# Searching crystals that contain gallium for a given maximum zone-centre phonon frequency without LO shift

I look among 9 crystals that contain gallium for one with a maximum zone-centre phonon frequency without LO shift of 689.05 cm⁻¹, within 20.00 cm⁻¹. Each candidate is calculated separately with r2SCAN in the unnamed code.

Before starting, I list the bulk modulus of the candidates, which earlier calculations have already provided.

| candidate | structure | bulk modulus (GPa) |
|---|---|---|
| GaSb | zinc blende | 53.4 |
| GaBP2 | P-4m2 | 118.5 |
| Ga2InCuO4 | P-6m2 | 162.8 |
| AlGaIn2P4 | Cm | 77.9 |
| GaAlP2 | P3m1 | 88.9 |
| LiGa | Fd-3m | 50.6 |
| AlGaInAs3 | Cm | 68.1 |
| Y5GaN6 | P-6m2 | 136.2 |
| YGa3 | Cu3Au type | 73.4 |

Earlier results for crystals that contain gallium show that those with a higher bulk modulus mostly have a higher maximum zone-centre phonon frequency without LO shift. I use this to choose the next candidate. Starting with GaAlP2, I find 440.52 cm⁻¹. This is too low, so I take a crystal with a higher bulk modulus next: Y5GaN6, whose bulk modulus is 136.2 GPa. It gives 747.97 cm⁻¹. A straight line through the last two results puts the target at a bulk modulus of about 127.1 GPa. Of the candidates left, GaBP2 comes nearest (118.5 GPa), and it gives 681.58 cm⁻¹. This is the crystal I was after, which ends the search.